The question here is which of 14 films that contain barium reaches a work function of 3.18 eV, give or take 0.06 eV. We calculated the work function one candidate at a time, using PBE in VASP.

Earlier calculations give us the mean nearest-neighbour distance of each candidate, listed in the following table.

```
candidate,crystal structure,film,mean nearest-neighbour distance (Å)
BaNi2P2(101),I4/mmm,11.3 Å,2.4218
Ba4BiSb(100),I4mm,8.0 Å,3.5782
Ba2Sb(100),I4/mmm,10.6 Å,3.5230
BaCr2As2(101),I4/mmm,3.9 Å,2.6100
BaMnCoAs2(100),I-4m2,4.0 Å,2.5267
BaNa9(11-20),P-6m2,5.8 Å,3.6950
BaPd2As2(100),I4/mmm,9.0 Å,2.6612
Ba4Al2SbAs(010),–,"10 Å, As at the surface",3.0921
BaRu2As2(101),I4/mmm,11.9 Å,2.6184
BaCaSb4(010),–,"9 Å, Ba at the surface",3.0456
BaNiCuAs2(100),I-4m2,6.3 Å,2.5469
BaY2Si3(100),–,"8 Å, Y at the surface",2.7881
BaSn(100),Cmcm,8.1 Å,3.2896
BaPtAs(001),P2_13,10.2 Å,2.7130
```

Earlier results for films that contain barium show that those with a larger mean nearest-neighbour distance mostly have a smaller work function. We used this to guide which candidate to try. First we calculated BaNiCuAs2(100): 3.59 eV. The value is above the target, so we picked BaY2Si3(100), which has a larger mean nearest-neighbour distance (2.7881 Å). Its result is 3.81 eV. The result for BaY2Si3(100) is further from the target than before, which the rule of thumb did not predict. The mean nearest-neighbour distance is only part of the story, and the search goes on. We are above the target, so we move to BaSn(100), with a larger mean nearest-neighbour distance of 3.2896 Å. Its result is 3.13 eV. This meets the target: BaSn(100) gives 3.13 eV, which is close enough to 3.18 eV. We needed three runs in total.